Search over share of Ge replaced by Sn for SiGe3O8 (Pmmm). Target lattice parameter b: 6.3859 Å ± 0.0090 Å. Method MACE-MPA-0+D3(BJ), program MACE. The grid of settings is fixed at 0, 33.3, 66.7 and 100 %, so every run has to use one of these.

The starting run, at 0 %, yields 6.1889 Å. Starting at an end of the range gave a value that was too low. That leaves settings on one side only. The next run uses 33.3 % and gives 6.3627 Å. Right direction, not far enough. Next run at 66.7 %: 6.4069 Å. The target of 6.3859 Å is bracketed by the neighbouring settings 33.3 % and 66.7 %, yet both results miss the tolerance. The nearer one is 66.7 %, giving 6.4069 Å. A straight line between them reaches 6.3859 Å at about 51 %. No available setting meets the target.